The task is to find the pressure that brings the lattice parameter b of In2Co (Fddd) to 9.2108 Å. A deviation of up to 0.0100 Å is accepted. We use PBEsol in the unnamed plane-wave code. The calculations can be done at 0, 2.5, 5, 7.5 and 10 GPa only.

First, a run at 0 GPa. It gives 9.3698 Å. The value so far is too high. It is known that pressure usually shortens the lattice parameters. The next run therefore used 5 GPa and gave 9.2060 Å. This is close enough to the target of 9.2108 Å. The search stops here.